Calculations with PBEsol in VASP are used to find the strain along [0001] under uniaxial stress at which Mg2SnF6 (P-62m) attains a volume per atom of 13.61 Å³, to within 0.01 Å³. Runs can be carried out at -1, -0.5, 0, +0.5 and +1 %, and at no other setting.

Starting at 0 %, the calculation returns 13.54 Å³. The value obtained so far is too low. Since stretching a crystal usually gives it more volume, the next run uses +1 %, which gives 13.61 Å³. This satisfies the tolerance, which concludes the search.